The thickness of a hydrogen-capped film with (10-10) faces that gives SnC (wurtzite) a chosen electron affinity

The target is an electron affinity of 2.45 eV for SnC (wurtzite), within 0.03 eV. The setting to vary is thickness of a hydrogen-capped film with (10-10) faces. Each run uses HSE06 in VASP. The geometries were not relaxed in this step. They had been relaxed with PBEsol before. The settings at which a calculation may be performed are restricted to 6.1, 9.2, 12.3 and 15.4 Å.

Start at 6.1 Å. The result is 1.85 eV. The first run used a setting at one end of the range. Its result was too low. Only settings on one side remain. The next run uses 12.3 Å. It gives 2.33 eV. The last step went the right way but not far enough. So the next run is further on, at 15.4 Å. It gives 2.46 eV. This is within the tolerance. The search ends here.